For TiSe2 (CdI2 type), the biaxial strain in the (0001) plane is varied until the calculated Fermi velocity equals 4.203 ×10⁵ m/s within 0.030 ×10⁵ m/s. All runs use r2SCAN in VASP. Before these calculations, the structures had been relaxed with PBE+D3(BJ). Calculations are available only at the settings -1, -0.5, 0, +0.5 and +1 %.

Starting at 0 %, the calculation produces 3.949 ×10⁵ m/s. This is too low. A single run does not show which way the setting should move, so a second run is made at +0.5 %. It gives 3.821 ×10⁵ m/s.

A straight line through the last two runs reaches the target at about -0.99 %. The nearest available setting is -1 %, which gives 4.204 ×10⁵ m/s. That result is within the tolerance, and the search is complete after three runs.